The aim was to find the share of Hf replaced by V at which HfN (rock salt) has a density of states near the Fermi level of 0.852 states/eV per atom, to within 0.008 states/eV per atom, using PBEsol calculations in the unnamed plane-wave code. The available runs are restricted to 0, 25, 50, 75 and 100 %, and intermediate settings were not computed.

At 75 %, the starting point, the result is 0.828 states/eV per atom.

That falls short of the target. To learn which way to move, we ran a second calculation at 50 %, with a result of 0.763 states/eV per atom.

The value moved away from the target, and the next run was therefore at 100 %, on the opposite side. It gives 0.849 states/eV per atom.

That is close enough to the target, 0.852 states/eV per atom, and the search stops here after three runs.